### Strain along [110] under uniaxial stress as a control on the mean nearest-neighbour distance of TiAl (P4/mmm)

Calculations with LDA in VASP 6.6.1 serve to locate the strain along [110] under uniaxial stress at which TiAl (P4/mmm) reaches a mean nearest-neighbour distance of 2.756 Å, within 0.001 Å. The available settings were limited to -2.4, -1.6, -0.8 and 0 %.

With the setting at -2.4 %, the first result is 2.750 Å. So far the result is too low, and because stretching a crystal usually moves its atoms apart, the search moves to -0.8 %. There the calculation gives 2.764 Å. A straight line through the last two runs reaches the target at about -1.71 %. The nearest available setting is -1.6 %, which gives 2.757 Å. Here the target of 2.756 Å is met within the tolerance, after three runs in total.